Using PBEsol in SIESTA, we calculate the minimum direct gap of one candidate after another from 9 crystals of four elements until one comes within 0.100 eV of 0.453 eV. For each candidate, the mean nearest-neighbour distance is already known from previous calculations. These values are collected below.

```
candidate  structure  mean nearest-neighbour distance (Å)
GaInCu2S4        I-4                               2.3109
MgSnPbS3        P3m1                               2.7870
LiTlGeF6       F-43m                               1.9959
Cs2IBrO6          Cm                               2.0543
BaSrZr2O6      Fm-3m                               2.2530
KHf2BiO6       I-42m                               2.1783
ScNbPb2O6     P4/mmm                               2.1422
MgGaInO4         R3m                               1.9984
La2MgSiO6        R-3                               1.9632
```

Among crystals of four elements, a larger mean nearest-neighbour distance has mostly gone together with a smaller minimum direct gap in earlier results, and this is used to choose among the candidates. First, MgGaInO4 is calculated, giving 2.038 eV. The result is above the target. We therefore move to a larger mean nearest-neighbour distance and take GaInCu2S4 (2.3109 Å), which gives 0.601 eV. Since the value exceeds the target, the next candidate should have a larger mean nearest-neighbour distance. This is MgSnPbS3, at 2.7870 Å, which yields 0.473 eV. The result fits the target, so this is the crystal in question. In all, three runs were made.